## Search among crystals of four elements for a wanted volume per atom

This search went through 8 crystals of four elements to find one with a volume per atom of 13.0 Å³, within 0.7 Å³, with the volume per atom obtained for each candidate in turn from r2SCAN calculations in VASP. The mean atomic mass of each candidate was already known and is listed below.

| candidate | structure | mean atomic mass (u) |
|---|---|---|
| ZrTi2CN2 | P3m1 | 38 |
| Al3InBi3As | Cm | 112 |
| CdAg2SnSe4 | Aem2 | 95 |
| Li3GaPbTe4 | P-43m | 90 |
| Zn3PtTeSe3 | P4/mmm | 94 |
| Mg6Zn2Te7Se | Imm2 | 78 |
| Mg2SnPBr3 | P4/mmm | 63 |
| Zn2Cd2SnTe5 | Cc | 111 |

Among crystals of four elements, earlier results indicated that the volume per atom was mostly larger where the mean atomic mass was higher. The search was guided by this.

1. The search began with Li3GaPbTe4. Its volume per atom was calculated as 31.1 Å³.
2. The result was above the target, and we moved to a lower mean atomic mass with Mg2SnPBr3 (63 u), which gave 25.6 Å³.
3. Since the value was too high, the next candidate had a lower mean atomic mass. This was ZrTi2CN2, with a mean atomic mass of 38 u, and it gave 10.7 Å³.

After three runs, the search was stopped. The results and the search rule placed the mean atomic mass of the wanted crystal between 38 u and 63 u, and no remaining candidate had a value there. Of the crystals computed, ZrTi2CN2 came closest, with 10.7 Å³ against the target of 13.0 Å³.